Candidates among crystals that contain aluminium with a prescribed density of states at the Fermi level

Calculations with WC in FLEUR, performed for one candidate at a time, were used to find which of 8 crystals that contain aluminium has a density of states at the Fermi level of 0.845 states/eV per atom, within 0.010 states/eV per atom. For the geometries, we relied on an earlier relaxation with PBEsol.

Known values of the mean atomic mass for all candidates are given in the following table.

| candidate | mean atomic mass (u) |
|---|---|
| HfAlW (P-6m2) | 129.77 |
| AlAs (rock salt) | 50.95 |
| Al3Sn (C2/m) | 49.91 |
| TaAlW (P-6m2) | 130.59 |
| AlW3 (Fm-3m) | 144.63 |
| NbAlW (P-6m2) | 101.24 |
| AlBSbAs (Pmm2) | 58.62 |
| TiAlW (P-6m2) | 86.23 |

Among crystals that contain aluminium, a higher mean atomic mass has mostly gone with a higher density of states at the Fermi level in earlier results. The search was guided by this relation.

With TiAlW as the first candidate, the density of states at the Fermi level is 0.445 states/eV per atom. Next, AlW3 was chosen for its higher mean atomic mass of 144.63 u, since the previous value was too low. It yields 0.846 states/eV per atom. With this result within the tolerance, the crystal meets the target of 0.845 states/eV per atom, and no further candidates were examined.